The task is to find, among 11 crystals of space group R3m, a crystal with a minimum direct gap of 0.57 eV to within 0.05 eV. Each candidate is calculated in turn with PBEsol in Quantum ESPRESSO. Before these calculations, the structures had been relaxed with PBE. The following table collects the mean atomic mass, which is known in advance for all candidates.

```
candidate  mean atomic mass (u)
ScAgS2                       54
Al4SbAs3                     57
Tl3SbTe3                    160
GaInP2                       62
Li2ZnCdP2                    42
Y3Sc3InN7                    44
Zn5Te4S                      87
Si9Ge5                       44
Y2Sc2InN5                    45
Zn5SeS4                      53
Al2Ga3P5                     42
```

Previous results for crystals of space group R3m suggest that their minimum direct gap mostly falls as the mean atomic mass rises, being smaller where the mean atomic mass is higher. This relation guided which candidates were tried.

The search starts with GaInP2, for which the minimum direct gap is 0.45 eV. With the result too low, the search moves to Zn5SeS4, whose mean atomic mass of 53 u is lower, and obtains 1.35 eV. A straight line through the last two results puts the target at a mean atomic mass of about 61 u. Of the remaining candidates, Al4SbAs3 comes closest (57 u), and it gives 0.54 eV. The search thus ends with this crystal as the one that was sought.